The question is which of 16 crystals that contain indium has a band gap of 4.36 eV, to within 0.20 eV. We answer it with HSE06 calculations in VASP 6.6.1, one candidate at a time. The calculations start from structures relaxed with PBEsol. Each candidate's mean atomic mass, known in advance, appears in the table below.

<table>
<tr><th>candidate</th><th>structure</th><th>mean atomic mass (u)</th></tr>
<tr><td>InPS2</td><td>P-6m2</td><td>52</td></tr>
<tr><td>Al3InB2N6</td><td>P1</td><td>25</td></tr>
<tr><td>ScAlIn2N4</td><td>Pm</td><td>45</td></tr>
<tr><td>YInN2</td><td>I4_1/amd</td><td>58</td></tr>
<tr><td>AlGa3In2Sb3As3</td><td>P1</td><td>88</td></tr>
<tr><td>InAuSb2</td><td>P3m1</td><td>139</td></tr>
<tr><td>InAgSe2</td><td>P-4m2</td><td>95</td></tr>
<tr><td>Rb2InAgBr6</td><td>Fm-3m</td><td>87</td></tr>
<tr><td>Al2GaInTe4</td><td>I222</td><td>94</td></tr>
<tr><td>YInTeSe</td><td>R3m</td><td>103</td></tr>
<tr><td>In2AsP</td><td>I-42d</td><td>84</td></tr>
<tr><td>AlInO3</td><td>R3</td><td>38</td></tr>
<tr><td>NaInS2</td><td>R-3m</td><td>50</td></tr>
<tr><td>AlGa2InO6</td><td>R3</td><td>38</td></tr>
<tr><td>Cs2InAgBr2Cl4</td><td>I4/mmm</td><td>79</td></tr>
<tr><td>InCuBr3</td><td>P2_1/c</td><td>84</td></tr>
</table>

Earlier results for crystals that contain indium show that those with a higher mean atomic mass mostly have a smaller band gap, and this trend guides the choice among the candidates.

For InPS2, the first candidate, we obtain a band gap of 0.00 eV. To bring the value up, we select Al3InB2N6, whose mean atomic mass of 25 u is lower, and obtain 4.54 eV. With this result, the search finds the crystal that matches the target of 4.36 eV.